Determination of the biaxial strain in the (001) plane at which Mn2SeSO8 (Amm2) attains a specified density

Calculations with CHGNet 0.3.0 in the chgnet package are carried out at several values of the biaxial strain in the (001) plane until the density of Mn2SeSO8 (Amm2) lies within 0.006 g/cm³ of 3.599 g/cm³. The settings open to calculation are restricted to -1, 0, +1 and +2 %.

The first calculation, at 0 %, yields 3.635 g/cm³.

The value so far is too high. Since stretching a crystal usually lowers its density, the next setting is +1 %, which gives 3.596 g/cm³.

The result meets the target within the tolerance, and the search stops here, after two runs.